# Tuning the transverse strain of TaFeO4 (I-4m2) by strain along [100] under uniaxial stress

Calculations with PBEsol in VASP were used to locate the strain along [100] under uniaxial stress at which the transverse strain of TaFeO4 (I-4m2) came to 0.28 %, within 0.06 %. Only the settings -1.6, -0.8, +0.8 and +1.6 % were available for the calculations.

We started at -1.6 % and obtained 0.63 %. The value obtained so far was too high. Since a crystal that is stretched in one direction usually shrinks across it, the search moved to -0.8 %, which gave 0.31 %. The target of 0.28 % was thus met within the tolerance, and no further runs were made.